At which biaxial strain in the (010) plane does the volume per atom of Cd4SiGeO8 (P2/m) reach 11.443 Å³, within 0.020 Å³? Calculations with PBEsol in VASP 6.6.1 answer this. Runs can be performed at 0, +0.8, +1.6 and +2.4 % and at no other setting.

Starting at 0 % gives 11.211 Å³. The current value is too low. It is known that stretching a crystal usually gives it more volume, so the search moves to +1.6 % and obtains 11.454 Å³.

The target 11.443 Å³ is met within the tolerance, which ends the search after two runs. Interpolation between the runs puts exactly 11.443 Å³ at about +1.528 %.